Question: which of 11 crystals of space group R3m that contain arsenic has a volume per atom of 32.0 Å³, within 0.4 Å³? The volume per atom is calculated with SevenNet-l3i5 in SevenNet 0.13.0, one candidate at a time.

Known mean atomic mass of the candidates:

```
candidate     mean atomic mass (u)
Ga6InSb5As2                     92
AlInBiAs                       106
B2SbAs                          55
CdGeAsP                         73
Al3BAs4                         49
Al2GaInAs2P2                    56
BeSiAs2                         47
GaTlAsP                         95
AlBAs2                          47
Al4GaAs5                        55
In2AsN                          80
```

The choice is guided by earlier results for crystals of space group R3m that contain arsenic: a higher mean atomic mass has mostly come with a larger volume per atom.

1. The search starts with GaTlAsP, which gives 26.0 Å³.
2. Since the result falls short of the target, the next candidate is chosen with a higher mean atomic mass. This is AlInBiAs, with a mean atomic mass of 106 u, and its calculation yields 31.9 Å³.

That matches the target of 32.0 Å³, so this is the crystal sought, found after two runs.